A Young's modulus of 129.47 GPa, to within 6.00 GPa, is sought among 13 crystals that contain copper. Each candidate in turn is calculated with PET-OMat-S in UPET. The following table lists the volume per atom of the candidates, drawn from calculations carried out earlier.

| candidate | structure | volume per atom (Å³) |
|---|---|---|
| ZnCuS2 | P-4m2 | 18.92 |
| CoCu | Fd-3m | 11.30 |
| Cu5W | P6_322 | 12.69 |
| TaCuAg2Te2S2 | Cmm2 | 28.24 |
| AlCu2Ru | R-3m | 12.86 |
| V2Cu3Ir3 | P-4m2 | 13.22 |
| NiCuSbAs | P3m1 | 17.10 |
| NiCuPt | half-Heusler | 14.79 |
| AlCuAg | P3m1 | 15.13 |
| CuSi2 | I4/mcm | 14.04 |
| CoCu8 | I4/mmm | 11.69 |
| Ni8Cu2Ag2Sn3Sb | I4/mmm | 14.02 |
| CuAu4 | C2/m | 16.80 |

Previous work on crystals that contain copper shows that a larger volume per atom usually goes with a lower Young's modulus. Within crystals that contain copper, this serves as a guide when choosing which candidate to calculate.

The first candidate is CoCu8, with a Young's modulus of 141.60 GPa.

This is too high, so the next candidate has a larger volume per atom: Cu5W, with 12.69 Å³. It gives 126.75 GPa.

The crystal sought has therefore been found, after two runs.